For Ti2SiGe3 (C222), we look for the biaxial strain in the (001) plane at which the strain normal to the plane comes to -0.9 %, allowing a deviation of 0.1 %. Each run uses MACE-MPA-0 in MACE 0.3.16. Calculations are available only at the following settings: -2, -1, +1 and +2 %.

A first calculation at -1 % returns 0.5 %.

Recall that a crystal that is stretched in a plane usually gets thinner across it. The value so far being too high, the next run takes +2 %, and the result is -1.0 %. This is within the tolerance, so the search ends.